# Target ionisation energy in films with (010) faces

The ionisation energy of 12 films with (010) faces is calculated one by one with LDA (Quantum ESPRESSO) until one reaches 7.43 eV within 0.10 eV. Input structures: relaxed with PBEsol.

Candidates with their band gap, as calculated before:

<table>
<tr><th>candidate</th><th>crystal structure</th><th>film</th><th>band gap (eV)</th></tr>
<tr><td>ZrTiO4(010)</td><td>P2_1/m</td><td>7.2 Å</td><td>3.193</td></tr>
<tr><td>HfTiO4(010)</td><td>P2_12_12</td><td>10.1 Å</td><td>2.837</td></tr>
<tr><td>Li5BrCl4(010)</td><td>Immm</td><td>10.3 Å</td><td>4.815</td></tr>
<tr><td>SiGe3H(010)</td><td>–</td><td>13 Å, H-capped, H at the surface</td><td>0.235</td></tr>
<tr><td>BaSnS2(010)</td><td>–</td><td>12 Å, Ba at the surface</td><td>1.722</td></tr>
<tr><td>NaHO(010)</td><td>P2_1/m</td><td>10.1 Å</td><td>2.563</td></tr>
<tr><td>SrCaSi(010)</td><td>Pnma</td><td>9.8 Å</td><td>0.281</td></tr>
<tr><td>AlGa2N3(010)</td><td>Immm</td><td>8.3 Å</td><td>0.845</td></tr>
<tr><td>GaInN2(010)</td><td>Pmc2_1</td><td>17.5 Å</td><td>0.536</td></tr>
<tr><td>LaY2ScO6(010)</td><td>–</td><td>8 Å, Sc at the surface</td><td>2.787</td></tr>
<tr><td>BaSn2PbS4(010)</td><td>–</td><td>12 Å, Pb at the surface</td><td>1.684</td></tr>
<tr><td>TaInO4(010)</td><td>P2/c</td><td>17.4 Å</td><td>3.080</td></tr>
</table>

Previous results for films with (010) faces: larger band gap, mostly higher ionisation energy. Used to order the candidates.

Run 1, SiGe3H(010): ionisation energy 4.42 eV. Below target, so larger band gap next: ZrTiO4(010), band gap 3.193 eV, gives 7.37 eV. Accepted as the crystal looked for. Total: two runs.